Using PET-MAD-S 1.6 in UPET, I searched for the strain along [11-20] under uniaxial stress at which the calculated volume per atom of AlIn2Sb3 (P3m1) equals 33.20 Å³ to within 0.03 Å³. Calculations can be carried out only at the following settings: -2, -1, 0, +1 and +2 %.

I started the search at 0 %, which gave 33.07 Å³.

It is known that stretching a crystal usually gives it more volume. As my value so far was too low, I moved to +2 %, where the calculation gave 33.36 Å³.

A straight line through the last two runs reaches the target at about +0.9 %. The nearest available setting is +1 %, which gave 33.22 Å³.

With this value inside the tolerance, I stopped the search after three runs in total.